A target mean nearest-neighbour distance among crystals of four elements

We have 12 crystals of four elements. We want one with a mean nearest-neighbour distance of 2.9837 Å, give or take 0.0400 Å. Each candidate is calculated in turn with PBE in SIESTA 5.4.2.

Each candidate's mean atomic mass is known in advance, as follows:

| candidate | mean atomic mass (u) |
|---|---|
| Nb2WMoO8 (Cmm2) | 49.5 |
| LiLaMo2O8 (I-4) | 38.8 |
| ScGeSbTe4 (Cmme) | 107.1 |
| MgZnSnO3 (P3m1) | 42.7 |
| Al5Sb2As2P (R3m) | 55.9 |
| NbW3CN3 (P3m1) | 87.3 |
| CaMgZn2O4 (P-42m) | 32.4 |
| LaScAl2O6 (I-42m) | 33.4 |
| CsKCr4As4 (C2/m) | 68.0 |
| AlGaIn2P4 (P3m1) | 56.3 |
| LiZr2GaO6 (P4/mmm) | 35.5 |
| LuYZnOs (F-43m) | 129.9 |

Earlier results for crystals of four elements show a trend. Those with a higher mean atomic mass mostly have a larger mean nearest-neighbour distance. We use this to guide the choice.

We calculate LiLaMo2O8 first. Its mean nearest-neighbour distance is 1.9097 Å. The result is too low. LuYZnOs has a higher mean atomic mass, namely 129.9 u. It comes out at 2.9657 Å. This crystal is the one sought. The search took two runs.